Matching a target volume per atom within crystals that contain aluminium

The aim is to identify, among 15 crystals that contain aluminium, a crystal with a volume per atom of 22.0 Å³ within 0.6 Å³, calculating the volume per atom of one candidate after another with PET-OMAD-S in UPET.

For each candidate, the table gives the mean atomic mass, which is known in advance.

```
candidate      structure  mean atomic mass (u)
Al2B4Sb2AsP3          Cm                 42.38
Al2CuRu3           P-3m1                 70.12
LiAlCu2          Heusler                 40.25
AlIn2P3            I-4m2                 58.26
InAlN2             P-6m2                 42.45
ScAl2N3           Cmc2_1                 23.49
SrAl2H2            P-3m1                 28.72
RbYAl8              C2/m                 39.02
Al2GaIn3As3P3         Cm                 65.49
TiAl5               R-3c                 30.46
AlGa3Sb4              Cc                 90.40
Al2In3As5           Imm2                 77.30
Sc3AlN4             Pmmm                 27.23
Al2InP3             P3m1                 43.62
Al3Ga2InAs3P3         P1                 54.41
```

Earlier results for crystals that contain aluminium show that those with a higher mean atomic mass mostly have a larger volume per atom, and this guides the choice of candidates.

The first candidate is SrAl2H2, with a calculated volume per atom of 16.0 Å³. The value is too low, which points to a higher mean atomic mass. The next choice, Al2InP3 at 43.62 u, yields 22.0 Å³. This meets the target of 22.0 Å³ within the tolerance, so this crystal is the match, after two runs.